This search asks at which pressure the band gap of SiO2 (rutile) reaches 5.70 eV, within 0.04 eV. PBEsol calculations in VASP answer it. For this question, the data set offers runs at 0, 4, 8 and 16 GPa and nowhere else.

A first run at 0 GPa returns 5.32 eV. A value that is too low at the outermost setting leaves only one direction open. The search therefore tries 4 GPa next and obtains 5.53 eV.

A linear estimate from the last two runs puts the target near 7.2 GPa. We run at 8 GPa, the closest setting available, and obtain 5.73 eV. The result is close enough to the target, and no further run is needed.

Here, in chronological order, are all the runs covered above.

| pressure (GPa) | band gap (eV) |
|---|---|
| 0 | 5.32 |
| 4 | 5.53 |
| 8 | 5.73 |